Volume per atom and the pressure of AuAs (zinc blende): locating a target value

Find the volume per atom for which the pressure of AuAs (zinc blende) equals -1.2 GPa, within 0.6 GPa. The calculations use PBEsol and run in VASP 6.6.1. A calculation is possible at 21.513, 22.657, 24.073 and 24.545 Å³, but at no other setting.

Start with 22.657 Å³. The calculation returns 4.0 GPa.

We have a value that is too high. It is known that a smaller volume means a higher pressure. This points to 24.073 Å³ as the next setting. That run gives -1.6 GPa. At 24.073 Å³ we get -1.6 GPa. This is close enough to -1.2 GPa. In total we made two runs.